Matching a required band gap within a set of crystals of four elements

We are looking for a band gap of 2.93 eV, within 0.10 eV, among 9 crystals of four elements. The band gap is calculated for one crystal at a time, with PBE+D3 in SIESTA. Before these calculations, the crystal structures had been relaxed with LDA.

Each candidate's mean atomic mass is known in advance and listed here.

```
candidate    structure  mean atomic mass (u)
Ba2InSbSe5      Cmc2_1                100.68
GaBSbP            P3m1                 58.32
AlGaIn2Sb4        Pmm2                101.67
Zn3Hg2Te4Se       Imm2                118.67
Ga2BSbP2            P1                 55.66
Ga4B2Sb5P           P1                 78.36
Al2GaInO6           R3                 33.45
InBSbP            P3m1                 69.59
AlGa2InO6           R3                 37.72
```

This trend holds for crystals of four elements in earlier results: a higher mean atomic mass mostly comes with a smaller band gap. It helps us decide which candidate to try.

First up is Ga4B2Sb5P, with a result of 0.20 eV. Since the result is too low, Al2GaInO6 comes next. Its mean atomic mass of 33.45 u is lower. The calculation gives 3.34 eV. From the last two results, a straight line points to a mean atomic mass of about 39.31 u. Among those left, AlGa2InO6 is closest with 37.72 u. The calculation gives 2.91 eV. This crystal fits the target, and the search is done.